Screening of crystals that contain aluminium for a specified minimum direct gap

To determine which of 12 crystals that contain aluminium has a minimum direct gap of 5.7 eV (tolerance 0.2 eV), successive HSE06@PBE calculations were performed in GPAW 26.7.0, one candidate at a time. The geometries were taken from earlier relaxations performed with PBE. The mean atomic mass, which is already known for every candidate, is listed below.

```
candidate	mean atomic mass (u)
Al6SbAs5 (P3m1)	55
Al4In3As2P5 (Cm)	54
Al2InP3 (P3m1)	44
K4LiAlF8 (C2/m)	24
YAlO3 (I4/mcm)	33
AlGa3S6 (Cm)	43
LiAlO2 (R3m)	16
LuAlBi2O6 (R3)	72
Al3Ga2As3P2 (Cm)	51
AlGa4AsN6 (P3m1)	39
AlGaSbP (P3m1)	62
Al2SiO5 (C2/c)	20
```

The selection relied on a trend seen in earlier results for crystals that contain aluminium, in which a higher mean atomic mass usually accompanies a smaller minimum direct gap.

1. The initial candidate was LiAlO2, whose minimum direct gap came out at 7.1 eV.
2. With the result above the target, the search moved to K4LiAlF8, whose mean atomic mass is higher at 24 u, and obtained 7.9 eV.
3. Against expectation, K4LiAlF8 took the value further from the target. The mean atomic mass therefore does not determine the outcome on its own, and the search proceeded. Since the value was too high, AlGa4AsN6 was calculated next, its mean atomic mass of 39 u being higher. The result was 1.3 eV.
4. Linear estimation from the two most recent results points to a mean atomic mass of about 29 u. Among the remaining crystals, YAlO3, with 33 u, is closest and gave 5.6 eV.

As the value lies within the tolerance, this is the crystal sought, found after four runs.